### Search for a target Young's modulus among crystals that contain selenium

To find which of 8 crystals that contain selenium has a Young's modulus of 61 GPa within 2 GPa, candidates are calculated singly with MACE-MPA-0 in MACE. Earlier calculations provide the volume per atom of all candidates. They are listed here.

```json
[
  {"candidate": "Ge3PbTeSe3 (P4/mmm)", "volume per atom (Å³)": 26.021},
  {"candidate": "Mg4Ta2Se9 (P-3c1)", "volume per atom (Å³)": 23.734},
  {"candidate": "CaY2Se4 (spinel)", "volume per atom (Å³)": 31.394},
  {"candidate": "MgSnSeC (Amm2)", "volume per atom (Å³)": 20.874},
  {"candidate": "Be2Cd4Se3S3 (P3m1)", "volume per atom (Å³)": 23.797},
  {"candidate": "La3Y3TaNbSe14 (P1)", "volume per atom (Å³)": 26.977},
  {"candidate": "HfSn3Se8 (Cmmm)", "volume per atom (Å³)": 26.802},
  {"candidate": "MgZn3Se4 (Pm)", "volume per atom (Å³)": 24.634}
]
```

The choice among crystals that contain selenium is guided by earlier results. Within crystals that contain selenium, a larger volume per atom mostly comes with a lower Young's modulus. First, HfSn3Se8 is calculated: 25 GPa. Too low, so the search moves to a smaller volume per atom. MgSnSeC, with 20.874 Å³, gives 75 GPa. A straight line through the last two points suggests a volume per atom of about 22.534 Å³, so Mg4Ta2Se9, with 23.734 Å³, is next. It gives 42 GPa. Expected range for the volume per atom: 20.874 Å³ to 23.734 Å³, from the results so far and the search rule. Target: 61 GPa. No untried candidate falls inside this range. Nearest computed value: 75 GPa, for MgSnSeC.